### Crystals of space group R-3m screened by maximum atomic spin moment

Among 8 crystals of space group R-3m, a crystal with a maximum atomic spin moment of 1.253 μB, within 0.040 μB, was sought. Candidates were calculated one after another with LDA in Quantum ESPRESSO 7.5.

Earlier calculations had already given the density of states near the Fermi level of every candidate. These values were as follows.

| candidate | DOS within 0.2 eV of the Fermi level (states/eV per atom) |
|---|---|
| CoIr | 1.33 |
| Ga2Fe4Co | 0.83 |
| MnW3 | 0.81 |
| NiPd | 1.58 |
| NbCrN2 | 0.50 |
| Al2Fe4Co | 0.80 |
| MnCdTeSe | 0.47 |
| In2Fe4Co | 0.68 |

Earlier results for crystals of space group R-3m had shown that those with a higher density of states near the Fermi level mostly had a smaller maximum atomic spin moment. This guided the choice of candidates.

1. The first candidate, Al2Fe4Co, gave a maximum atomic spin moment of 1.992 μB.
2. A result that high called for a higher density of states near the Fermi level. The next candidate, CoIr, with a density of states near the Fermi level of 1.33 states/eV per atom, gave 1.247 μB.

The result matched the target of 1.253 μB within the tolerance, so this crystal was the one sought.